## Selecting from crystals that contain calcium by volume per atom

This search goes through 15 crystals that contain calcium to find a volume per atom of 30.9 Å³, within 0.7 Å³. One candidate is calculated at a time, using PBE+D3 in CP2K.

The table below gives the mean atomic mass of each candidate, known in advance.

```
candidate	structure	mean atomic mass (u)
CaSi6	Cmcm	30
CaMgF4	P4/mmm	23
CaCu2SnSe4	I-4	75
Ca4SbBr2N	I-4m2	57
CaZnSn2O4	I4mm	51
CaMgC2O6	R-3	18
CaBi3	Cu3Au type	167
Ca2SnPbF8	P4mm	47
CaMgCl4	C2/m	34
SrCaO2	P-6m2	40
Ca4SnAs	I4mm	59
Ca2NF	P-3m1	28
SrCa2SnF8	P4mm	37
Ca4B3SbO10	Cm	26
CaMg3O4	Pm-3m	22
```

The search relies on a trend seen in earlier results for crystals that contain calcium. Those with a higher mean atomic mass mostly have a larger volume per atom. The first candidate is CaMgF4. Its volume per atom comes out as 12.2 Å³. That is too low, so the next candidate has a higher mean atomic mass: CaCu2SnSe4, with 75 u. It gives 26.0 Å³. Too low. The search moves to a higher mean atomic mass and takes CaBi3 (167 u). Its result is 30.7 Å³. The result meets the target value 30.9 Å³. This crystal is the one sought, found after three runs.